Finding a specified degree of spin polarisation near the Fermi level among crystals of space group R-3m

The question is which of 14 crystals of space group R-3m has a degree of spin polarisation near the Fermi level of 68.31 %, within 3.00 %. We calculate the degree of spin polarisation near the Fermi level for one candidate at a time, with PBEsol in GPAW.

Previous calculations provide the volume per atom of all candidates, and we summarise them in the table that follows.

```
candidate   volume per atom (Å³)
In2FeCu4Mo                 14.25
MnPt                       14.48
CdCoO2                     10.93
CoNiW2Si2                  14.62
Fe6Si                      10.90
MnIn2FeCu4                 13.97
Ga2Fe4Co                   11.59
FeAu                       14.79
HfVO4                       9.74
CoNi                       10.46
CoNiO2                      8.84
CrIn2FeCu4                 14.03
CoPd                       12.82
Co3Pb2S2                   16.10
```

For crystals of space group R-3m, earlier results indicate that the degree of spin polarisation near the Fermi level is mostly lower when the volume per atom is larger. The next candidate is chosen with this in mind.

1. Run 1: CrIn2FeCu4, which gives 34.49 %.
2. We are below the target and go to a smaller volume per atom: the calculation for Ga2Fe4Co, with a volume per atom of 11.59 Å³, yields 22.83 %.
3. Contrary to the rule of thumb, Ga2Fe4Co took us further from the target. The volume per atom evidently does not decide everything, and the search goes on. Since we are below the target, we move to a smaller volume per atom. HfVO4, at 9.74 Å³, gives 100.00 %.
4. Joining the two latest results by a straight line, we expect the target near a volume per atom of 10.50 Å³. We take CoNi, whose volume per atom of 10.46 Å³ is nearest, and obtain 70.30 %.

Hence this crystal is the one we set out to find, and the search ends.